The question is at which strain along [010] under uniaxial stress the band gap of Zr3HfO8 (Amm2) reaches 3.896 eV, within 0.005 eV. I approached it with LDA calculations in SIESTA. Structural relaxation was carried out separately, with PBE, prior to these calculations. It should be said that the calculations are restricted to 0, +0.75, +1.5 and +2.25 %.

At 0 %, the calculation gives 3.989 eV.

An extreme setting was used first, and the value it produced is too high. The remaining options are all on one side, so the next run is at +0.75 %, with the result 3.957 eV.

A straight line through the last two runs reaches the target at about +2.18 %. The nearest available setting is +2.25 %, which gave 3.894 eV.

That is close enough to the target of 3.896 eV, and the search concludes after three runs.